We are looking for a crystal with a Debye temperature of 332 K, give or take 20 K, among 14 crystals of space group C2/m. Each candidate is calculated in turn with SevenNet-0, using SevenNet. Known values of mean atomic mass for all candidates:

```
candidate  mean atomic mass (u)
Na2ZnSnO4                    37
Ca2YRuO6                     37
Sr4IrRuO8                    55
HfTi6N7                      40
Mg2Sb2O7                     37
In2Co3Bi2                   118
Mg4SiSnO8                    27
Co5Ir                        81
Al5Ni4Cu                     43
LuFeAg2O4                    64
TaZn2N3                      59
AgAu3Pd2                    152
HfSi2GeO8                    36
SiGeSn2O8                    39
```

Earlier results for crystals of space group C2/m show that those with a higher mean atomic mass mostly have a lower Debye temperature, which guides the choice here.

First up is HfTi6N7, which gives 679 K. That is too high, so a crystal with a higher mean atomic mass is next: In2Co3Bi2, whose mean atomic mass is 118 u. It gives 214 K. Below target, hence a candidate with a lower mean atomic mass: LuFeAg2O4, with 64 u, giving 289 K. Since that is too low, Sr4IrRuO8 is run next for its lower mean atomic mass (55 u). It gives 345 K. This crystal meets the target of 332 K, so no further candidates need checking.